Target for AlBiO3 (cubic perovskite): band gap of 1.719 eV, tolerance 0.006 eV. The setting varied is pressure. Calculations use PBEsol+D3(BJ) in GPAW. Only 0, 2, 4, 6 and 8 GPa are open for calculation.

First run at 6 GPa gives 1.691 eV.

The value falls short of the target. A probe at 2 GPa returns 1.627 eV.

The last two runs put the target at about 7.8 GPa on a straight line. The closest setting, 8 GPa, gives 1.722 eV.

This is within tolerance of the target, so the search ends.